The aim is to find which of 15 crystals that contain aluminium has a bulk modulus of 137 GPa, within 6 GPa. The bulk modulus is calculated for one candidate at a time with r2SCAN in VASP 6.6.1. For each candidate, the formation energy was already available from earlier calculations:

\begin{tabular}{lrr}
\hline
candidate & structure & formation energy (eV/atom) \\
\hline
NbAlCuPt & F-43m & -0.4771 \\
AlSb & NiAs type & 0.0225 \\
Al4Co2AgRu & I4/mmm & -0.4530 \\
LaAlO3 & cubic perovskite & -3.6848 \\
Ca2NbAlO6 & Fm-3m & -3.2927 \\
TaNbAl6 & Cmmm & -0.4321 \\
Al4Sb3As & P-43m & -0.3243 \\
TiAl2O5 & Cmcm & -3.3491 \\
Al2TeS & P4/mmm & -0.2685 \\
Al3GaFe2 & C2 & -0.1414 \\
Sc4AlN5 & I4/m & -1.9833 \\
Al3P2N & P3m1 & -0.7329 \\
Al2GaAg3S6 & P31m & -0.7279 \\
AlIn2Sb3 & I-4m2 & -0.2344 \\
Al2InSi3C3N3 & P31m & -0.7391 \\
\hline
\end{tabular}

The next candidate was chosen using a trend from earlier results for crystals that contain aluminium: a higher formation energy mostly goes with a lower bulk modulus.

1. Starting with Sc4AlN5, the calculated bulk modulus is 219 GPa.
2. The result is above the target, so we choose a crystal with a higher formation energy, namely Al4Sb3As (−0.3243 eV/atom). It gives 60 GPa.
3. A straight line through the last two results puts the target at a formation energy of about −1.1277 eV/atom. Of the remaining candidates, Al2InSi3C3N3 comes nearest (−0.7391 eV/atom), and it gives 204 GPa.
4. From a straight line through the last two results, the target should lie at a formation energy of about −0.5461 eV/atom. NbAlCuPt, at −0.4771 eV/atom, is the nearest of those left and gives 193 GPa.
5. Because this is too high, we move to a higher formation energy and calculate TaNbAl6, whose formation energy is −0.4321 eV/atom. This gives 141 GPa.

This crystal is therefore the one the search was looking for.